# Finding the pressure that gives NbRu3 (Cu3Au type) a wanted lattice parameter a

Question: at what pressure is the lattice parameter a of NbRu3 (Cu3Au type) equal to 3.838 Å, within 0.002 Å? Method: PBEsol calculations with VASP. Only the settings 0, 2.5, 5, 7.5 and 10 GPa are available for runs.

The search begins at 0 GPa, which gives 3.850 Å.

The value is too high. Since pressure usually shortens the lattice parameters, the next setting to try is 2.5 GPa, which gives 3.839 Å. The result is within the tolerance, so no more runs are needed. The search took two runs.